Choice of the biaxial strain in the (001) plane for a prescribed volume per atom of LaIrSi3 (I4mm)

The target is a volume per atom of 17.68 Å³ ± 0.05 Å³ for LaIrSi3 (I4mm). The biaxial strain in the (001) plane is varied and each setting is evaluated with r2SCAN in the unnamed code. Calculations are available only at the following settings: -2, -1, 0, +1 and +2 %.

At +1 %, the initial calculation yields 18.38 Å³. It is known that stretching a crystal usually gives it more volume. As the value so far is too high, the search moves to 0 %, which gives 18.15 Å³.

A straight line through the last two runs reaches the target at about -2.0 %. The nearest available setting, -2 %, gives 17.68 Å³. With this result inside the tolerance, the search concludes after three runs.